We search for the pressure that gives SrTiSi2 (Pmc2_1) a volume per atom of 19.1 Å³ within 0.1 Å³. The volume per atom is calculated with PBEsol in VASP 6.6.1. Only the settings 0, 2, 4 and 8 GPa are available for calculation.

Run 1 is at 0 GPa and gives 21.8 Å³. The last result was too high. The relevant physical fact is that pressure lowers the volume per atom. Accordingly, 2 GPa was chosen next. This run gave 21.0 Å³. From a straight line through the last two results, the target lies at about 6.7 GPa. The next run is at 8 GPa and gives 19.1 Å³. This result matches the target of 19.1 Å³ within the tolerance. The search ends here, after three runs.